Searching crystals of space group Cmmm for a wanted formation energy

Here we search among 14 crystals of space group Cmmm for one with a formation energy of -1.9090 eV/atom, within 0.1000 eV/atom. Each candidate is calculated in turn with r2SCAN in the unnamed code.

Earlier calculations provide the volume per atom of every candidate. We collect them in the following table.

| candidate | volume per atom (Å³) |
|---|---|
| TaTeO | 18.53 |
| Pd2Ru3Si3Ge2 | 13.50 |
| HfSi2SnO8 | 10.00 |
| NbMoSi4 | 13.98 |
| ZrTiO4 | 11.62 |
| ScWO4 | 11.58 |
| Zr3HfN4 | 11.95 |
| NaNb2O5 | 12.21 |
| Y3HfN4 | 13.69 |
| TiW7 | 15.92 |
| Ta5W | 17.64 |
| BaNi3O4 | 14.62 |
| Ba3Zr2SnO9 | 14.61 |
| Bi4TeSO4 | 19.15 |

Within crystals of space group Cmmm, earlier results show the volumes per atom and formation energies mostly rising together, with a larger volume per atom usually meaning a higher formation energy. This is what guides our choice.

NbMoSi4 goes first, with a formation energy of -0.4324 eV/atom.

The result is above the target, so we pick a crystal with a smaller volume per atom. HfSi2SnO8, at 10.00 Å³, gives -2.6733 eV/atom.

Going by a linear estimate through the last two results, the target lies at a volume per atom near 11.36 Å³. Among the remaining crystals, ScWO4 is closest with 11.58 Å³, and it gives -2.8477 eV/atom.

For ScWO4 the result moved the wrong way, against the rule of thumb, which shows that the volume per atom does not settle everything. The search continues. To bring the result up, we choose Y3HfN4, whose volume per atom is larger at 13.69 Å³. The calculation gives -1.9845 eV/atom.

With this result inside the tolerance, the search has found its crystal after four runs.